Which of 16 crystals of space group Pm has a Debye temperature of 697 K, within 10 K? We calculate the Debye temperature one candidate at a time with MACE-MPA-0 in MACE.

The candidates and their mean nearest-neighbour distance, as obtained in earlier calculations, are:

| candidate | mean nearest-neighbour distance (Å) |
|---|---|
| Mg4ZnCdAs4 | 2.6510 |
| Al2AgAu | 2.6421 |
| Mg3CoO4 | 1.9835 |
| Cd3Ni2AgPtSn3 | 2.6884 |
| NiPd3Pt4Si8 | 2.4163 |
| HfCoNi2Si4 | 2.3394 |
| MnFe4Ni3Pt2 | 2.5391 |
| Ga5In3N8 | 1.9976 |
| V5Ni4Pt4Ge3 | 2.5017 |
| Mg3Hg5O8 | 2.0965 |
| Ti4Ni3PtSi4 | 2.4192 |
| Zr3HfSi4 | 2.5833 |
| Ta2Nb2AsP3 | 2.5276 |
| Fe2CoNiB4 | 1.9503 |
| Nb3V3S8 | 2.4033 |
| Zn3HgTe2Se2 | 2.5763 |

The choice of the next candidate follows a trend seen in earlier results for crystals of space group Pm: a larger mean nearest-neighbour distance mostly accompanies a lower Debye temperature.

1. For Zr3HfSi4, the first candidate, the Debye temperature comes out as 498 K.
2. Since the value lies below the target, we choose HfCoNi2Si4, a crystal with a smaller mean nearest-neighbour distance (2.3394 Å). It returns 388 K.
3. HfCoNi2Si4 departs from the rule of thumb, as its result lies further from the target. Factors beyond mean nearest-neighbour distance play a role. Since the value lies below the target, we choose Fe2CoNiB4, a crystal with a smaller mean nearest-neighbour distance (1.9503 Å). It returns 695 K.

After three runs, this crystal is identified as the one sought.